This search looks for the biaxial strain in the (0001) plane that gives GaN (wurtzite) a minimum direct gap of 1.697 eV, to within 0.020 eV. Each run is an LDA calculation in FLEUR. Structure relaxation was done earlier, with PBEsol. Calculations are available only at -2, -1, 0, +1 and +2 %.

The first run, at 0 %, gives 1.948 eV.

This lies above the target. To find the direction, a run at -1 % follows. It yields 1.990 eV.

The value moved away from the target. So +1 %, in the other direction, is tried next. It gives 1.851 eV.

The last run came closer without reaching the target. The search continues to +2 %. This yields 1.710 eV.

The result lies within the tolerance. No further runs were needed.